Searching crystals of three elements for a given band gap

Among 12 crystals of three elements, we look for one with a band gap within 0.100 eV of 0.854 eV. Calculations with PBEsol in SIESTA 5.4.2 are run for one candidate at a time. The crystal structures were relaxed beforehand with PBE.

The mean atomic mass of every candidate is already known and is listed below.

| candidate | structure | mean atomic mass (u) |
|---|---|---|
| KBiO2 | R-3m | 70.02 |
| HfNiSi2 | Pmn2_1 | 73.34 |
| ZrSiO4 | Cmmm | 30.55 |
| Ga5As4P | R3m | 67.93 |
| HfTiS4 | P-4m2 | 59.10 |
| Sc4In3N7 | R-3m | 44.45 |
| K2BrCl | R-3m | 48.39 |
| MnInNi2 | P4/mmm | 71.79 |
| MnFeNi2 | P4/mmm | 57.04 |
| Fe4Co3Pd | P4/mmm | 63.32 |
| Cr2CdS4 | spinel | 49.23 |
| TaInO4 | P-4m2 | 59.96 |

Among crystals of three elements, a higher mean atomic mass mostly goes with a smaller band gap, according to earlier results. We use this to choose the next candidate. First, TaInO4 is calculated. The result is 2.633 eV. This is too high, so the next candidate should have a higher mean atomic mass: HfNiSi2, with 73.34 u. It gives 0.000 eV. A linear estimate based on the last two results points to a mean atomic mass of about 69.00 u. We take KBiO2, whose mean atomic mass of 70.02 u is closest among those left, and get 0.828 eV. Its value matches the target of 0.854 eV within the tolerance, and the search stops after three runs.